Search over pressure for a wanted change in volume per atom of KMg4As2P (P4/mmm)

The question addressed is which pressure gives KMg4As2P (P4/mmm) a change in volume per atom of -3.3 % to within 0.4 %. The answer comes from a series of PBEsol calculations in VASP. Runs are possible only at the following settings: 1, 2, 3 and 4 GPa.

Starting at 2 GPa, the workflow obtains -6.0 %.

Because the result is too low and one run cannot tell which way to go, 4 GPa is tried as a second setting, giving -10.3 %.

The linear estimate from the last two runs is about 0.7 GPa. Taking the nearest available setting, 1 GPa, the calculation gives -3.3 %.

This meets the target within the allowed tolerance, and the search ends with three runs in total.